Progress report: share of Na replaced by K and the mean nearest-neighbour distance of Na2O (antifluorite)

For Na2O (antifluorite), I want to know at which share of Na replaced by K the mean nearest-neighbour distance equals 2.6515 Å to within 0.0100 Å. I run VASP with PBEsol at a series of settings to find out. I can only run calculations at the following settings: 0, 25, 62.5, 87.5 and 100 %.

I started at 87.5 %, which gives 2.6921 Å. The value is too high so far. With only one point the direction is unknown, so next I calculated at 62.5 % and got 2.6222 Å. No setting meets the tolerance. The target of 2.6515 Å lies between the results for 62.5 % and 87.5 %, which are neighbours among the available settings, but neither result is close enough. The closer of the two is 62.5 %, at 2.6222 Å. A straight line between the two results reaches the target at about 73 %.